The task is to find, among 9 crystals of space group P6_222, one with a band gap of 1.01 eV, within 0.20 eV. Candidates are calculated one by one with LDA in SIESTA 5.4.2. For guidance, here is the known mean atomic mass of each candidate:

```
candidate  mean atomic mass (u)
CaSO4                      22.7
CaSeO4                     30.5
CO2                        14.7
GeO2                       34.9
MoSn2                     111.1
MoPb2                     170.1
NbSi2                      49.7
SnO2                       50.2
MoC2                       40.0
```

Earlier work on crystals of space group P6_222 links mean atomic mass to band gap. A higher mean atomic mass mostly comes with a smaller band gap. The choice of candidates follows this.

The first candidate is MoPb2. Its band gap comes out at 0.00 eV. Too low. Next comes SnO2, whose mean atomic mass is lower at 50.2 u. Its result is 1.77 eV. A straight line through the last two results puts the target at a mean atomic mass of about 101.7 u. Of the remaining candidates, MoSn2 comes nearest, at 111.1 u. It gives 0.16 eV. The range from 50.2 u to 111.1 u is where the wanted mean atomic mass should lie. That range follows from the results so far and the rule that guided the search. It contains no untried candidate. The closest result was 1.77 eV, for SnO2. The search ends here without a match.